## Pressure and the lattice parameter c of CdNiO4 (Amm2)

This section determines the pressure at which the lattice parameter c of CdNiO4 (Amm2) reaches 11.1145 Å, within 0.0200 Å. The question is answered by calculations with vdW-DF-C09 in SIESTA. The set of permitted settings comprises 0, 5, 10 and 15 GPa and nothing beyond these.

A first calculation is carried out at 0 GPa and returns 11.2791 Å. The result so far is too high. The relation that pressure usually shortens the lattice parameters determines the side on which the search continues, and the calculation at 10 GPa yields 10.9512 Å. A straight line through the last two runs reaches the target at about 5.0 GPa. The nearest available setting is 5 GPa, which gives 11.1075 Å. The result is therefore close enough to the target of 11.1145 Å, and the search ends after three runs.